### The biaxial strain in the (11-20) plane at which GaAlP2 (R3m) reaches a target band gap

For GaAlP2 (R3m), we search for the biaxial strain in the (11-20) plane that brings the band gap to 1.24 eV. A result within 0.02 eV counts as a match. The method is LDA, and the program is SIESTA 5.4.2. The runs are limited to -2.25, -1.5, -0.75 and 0 %.

At 0 %, the first run gives 1.43 eV. The search started at one end of the range, and the result was too high. That leaves only the settings on one side. I chose -0.75 % for the next run. The result was 1.36 eV. The last two runs give a linear estimate of about -2.04 %. The nearest available setting is -2.25 %. It gives 1.06 eV. Fitting a straight line to the last two runs, we expect the target at about -1.35 %. We run at -1.5 %, as close as we can get. The result is 1.23 eV. So the target of 1.24 eV is met within the tolerance. It took four runs.